We looked for a crystal with an effective electron mass of 0.273 mₑ, within 0.020 mₑ, among 12 crystals of space group P1. Each candidate was calculated in turn with PBEsol in GPAW 26.7.0. The minimum direct gap of each candidate was known from earlier calculations and is listed in the following table.

```
candidate,minimum direct gap (eV)
GeSnSeS3,1.7
GeSeS,1.9
ZnGa2CdCu2S6,0.5
BaPb2As2O8,3.6
ZrZnCu2Se3S,1.2
HfSiSnO6,3.4
Mg4ZrSi2SnN8,2.8
Ga2TeSe2,1.1
Al3Ga4As7,1.0
Si2Bi3PO14,0.7
Mg4HfSi2SnN8,2.9
TeH2O3,3.6
```

Among crystals of space group P1, a larger minimum direct gap had mostly gone with a larger effective electron mass in earlier results. The choice of candidates followed this trend.

1. For Ga2TeSe2, the first candidate, the effective electron mass was 0.131 mₑ.
2. Too low a value led to GeSnSeS3, whose minimum direct gap of 1.7 eV was larger. The calculation gave 0.287 mₑ.

The crystal examined last was accordingly the one being looked for.